To establish the biaxial strain in the (10-10) plane that gives ZnHgTeSe (R3m) a mean nearest-neighbour distance of 2.54 Å (tolerance 0.01 Å), a series of PBEsol calculations was performed with GPAW. Runs are available at -4.5, -3, -1.5 and 0 % and at no other settings.

An initial calculation at -3 % returned 2.56 Å. The current result was too high, and given that stretching a crystal usually moves its atoms apart, the appropriate next setting was -4.5 %. This run returned 2.54 Å. With this value inside the tolerance, the search was concluded.